This study addressed the biaxial strain in its plane required for an electron affinity of 4.15 eV in GeSnSb4Te8 (single layer), within 0.03 eV. The electron affinity was calculated with HSE06 using VASP 6.6.1. The crystal structures had been relaxed with PBEsol before these calculations. Only the settings 0, +1, +2 and +4 % were available for the calculations.

A first calculation was performed at 0 % and yielded 4.06 eV.
An extreme setting was used first, and its result was too low. This left settings on one side only. Of these, +1 % was calculated next, with a result of 4.22 eV.
No available setting met the target. The target of 4.15 eV lay between the results for 0 % and +1 %, which are neighbouring settings, but neither result fell within the tolerance. The closest was +1 %, with 4.22 eV. Linear interpolation between the two results placed the target at about +0.6 %.